# Selection among crystals of space group P-4m2 that contain nickel by maximum zone-centre phonon frequency without LO shift

To find a crystal with a maximum zone-centre phonon frequency without LO shift of 245.0 cm⁻¹ (tolerance 10.0 cm⁻¹) among 10 crystals of space group P-4m2 that contain nickel, we calculated candidates individually with SevenNet-0 in SevenNet. Below, the candidates are listed together with their mean nearest-neighbour distance, taken from earlier calculations.

```
candidate    mean nearest-neighbour distance (Å)
Fe2Co3Ni3                                 2.4975
MnFeCo3Ni3                                2.4694
Ni2CuAg3Sn2                               2.7532
Al2Co2NiAg                                2.4509
NiPd2IrGe2                                2.4499
FeCo3Ni3Pd                                2.4888
FeNi3Pd3Pt                                2.6352
MnFeNi3Pd3                                2.6027
Fe3Co2Ni7                                 2.4808
TiAl2Co2Ni                                2.3978
```

For crystals of space group P-4m2 that contain nickel, earlier results indicate that the maximum zone-centre phonon frequency without LO shift is mostly lower where the mean nearest-neighbour distance is larger. This served as a guide in the search.

For Fe3Co2Ni7, the first candidate, the calculated maximum zone-centre phonon frequency without LO shift is 272.6 cm⁻¹. Next, Fe2Co3Ni3 was chosen for its larger mean nearest-neighbour distance of 2.4975 Å, since the previous value was too high. It yields 249.3 cm⁻¹. With this result within the tolerance, the crystal meets the target of 245.0 cm⁻¹, and no further candidates were examined.